# A target volume per atom among crystals of space group P-6m2

Question: which of 13 crystals of space group P-6m2 has a volume per atom of 11.9 Å³, within 1.0 Å³? The volume per atom is calculated with PBE in VASP, one candidate at a time.

Known beforehand is the mean atomic mass of every candidate:

```
candidate  mean atomic mass (u)
Zr7Ge                     88.90
KHf3O2                   101.09
SrPrI                    118.48
ZrAl2N3                   31.20
Ge3SbSe                   83.72
ScAsS                     50.65
AlGaN                     36.90
K2In2Ag3                  90.21
Cd2SO                     68.22
NaTbC                     64.64
Be3Ga3C2                  32.53
Nb2Te                    104.47
Mo3H                      72.21
```

Guide: among crystals of space group P-6m2, earlier results link a higher mean atomic mass with a larger volume per atom in most cases. First candidate: AlGaN, with 15.9 Å³. Too high, so next a crystal with a lower mean atomic mass: ZrAl2N3, at 31.20 u. It gives 10.1 Å³. A linear estimate puts the target at a mean atomic mass of about 32.97 u. Be3Ga3C2, at 32.53 u, is the nearest remaining candidate and gives 12.2 Å³. This crystal meets the target 11.9 Å³, and the search ends.